Task: find the biaxial strain in the (0001) plane that brings the effective hole mass of SnS2 (CdI2 type) to 0.378 mₑ. The result may deviate by 0.020 mₑ. We compute with LDA in VASP. Only the following settings can be computed: -0.75, 0, +0.75 and +1.5 %.

The search begins at 0 %. This gives 0.609 mₑ.
This is too high. One run does not show which way to go. A second run at +1.5 % gives 0.382 mₑ.
The result is close enough to 0.378 mₑ. No further run is needed.